Finding the share of S replaced by Se that gives FeS2 (Pnnm) the right mean nearest-neighbour distance

At what share of S replaced by Se does FeS2 (Pnnm) arrive at a mean nearest-neighbour distance of 2.257 Å, give or take 0.006 Å? The search below answers this with PBEsol calculations in VASP. Runs are available at 0, 25, 50, 75 and 100 % and at no other settings.

At 0 %, the opening run comes out at 2.195 Å. Since the opening run was already at an extreme setting and fell short, the search could only move in one direction from there. It turned next to 50 %, which yields 2.246 Å.

Since the last step was on course but too small, the next run is placed further along, at 75 %, and yields 2.278 Å. Settings 50 % and 75 % sit next to each other in the available range, and the target of 2.257 Å falls between their results. Neither is close enough to count, however. The best that can be offered is 50 %, which gives 2.246 Å, together with a linear estimate of about 59 % for where the target would be reached.